Setting the band gap of Al2Ga4As3P3 (Cm) by way of the strain along [010] under uniaxial stress

The aim is to find the strain along [010] under uniaxial stress at which Al2Ga4As3P3 (Cm) has a band gap of 0.84 eV, to within 0.01 eV. The runs use PBE in ABINIT 10.8.3. Only a fixed set of settings can be run here: 0, +1, +2 and +3 %.

Run one is at 0 % and yields 0.97 eV. Too high on the first run, at the edge of the range. Only one direction is left to search. With +1 %, the result is 0.92 eV.

Going by a straight line through the last two results, the target should be near +2.6 %. At +3 %, the nearest setting, we get 0.76 eV. Drawing a straight line through the last two results gives roughly +2.0 %. The nearest setting we can use is +2 %, and it gives 0.84 eV. That matches 0.84 eV within the tolerance, so no more runs are needed.